One candidate at a time, revTPSS calculations in VASP give the electron affinity of 16 films with (110) faces, until one reaches 4.8 eV within 0.2 eV. Before these calculations, the crystal structures had been relaxed with PBEsol.

Known from earlier work, the band gap of each candidate is shown below.

| candidate | crystal structure | film | band gap (eV) |
|---|---|---|---|
| BaCdTe2(110) | – | 10 Å, Cd at the surface | 0.48 |
| CdTe(110) | zinc blende | 13.8 Å | 1.48 |
| Hg5Te3Se2(110) | – | 12 Å, Se at the surface | 0.33 |
| CuBS2(110) | I-42d | 5.3 Å | 1.16 |
| BaSrTe2(110) | – | 10 Å, Sr at the surface | 1.69 |
| LiInSe2(110) | I-42d | 4.2 Å | 2.54 |
| ZnSe(110) | – | 8 Å, Se at the surface | 2.17 |
| InN(110) | zinc blende | 10.6 Å | 0.45 |
| Rb2Ag5Br7(110) | – | 14 Å, Rb at the surface | 1.00 |
| SiGeO4(110) | C222_1 | 15.0 Å | 4.46 |
| In2SbAs(110) | – | 9 Å, Sb at the surface | 0.68 |
| SiGe(110) | zinc blende | 3.9 Å, H-capped | 2.21 |
| Zn2SeS(110) | – | 8 Å, S at the surface | 2.17 |
| Na2Ag5Br7(110) | – | 14 Å, Na at the surface | 1.45 |
| CsCl(110) | CsCl type | 11.5 Å | 4.75 |
| BaTe(110) | – | 10 Å, Ba at the surface | 1.59 |

Earlier results for films with (110) faces show that those with a larger band gap mostly have a smaller electron affinity. This guides the choice among the candidates.

The first candidate is Na2Ag5Br7(110), with an electron affinity of 3.0 eV. The last value is too low. A smaller band gap points to Hg5Te3Se2(110), at 0.33 eV, which gives 4.8 eV. This crystal is therefore the one sought, and the search ends after two runs.